At which thickness of a film with (11-20) faces does the electron affinity of Zn3HgS4 (P3m1) come to 4.073 eV, within 0.020 eV? This is determined with PBEsol in VASP 6.6.1. The accessible settings are limited to 3.9, 5.8, 7.7 and 9.6 Å.

We start at 5.8 Å, which gives 3.926 eV. The result is below the target. To find the direction, a second run is made at 3.9 Å, which gives 3.646 eV. Reversing direction, the run at 9.6 Å gives 4.133 eV, as the last step had moved away from the target. The results at 5.8 Å and 9.6 Å bracket the target. A run at 7.7 Å, between the two, gives 4.077 eV. At 7.7 Å, the result of 4.077 eV meets the target. The search took four runs.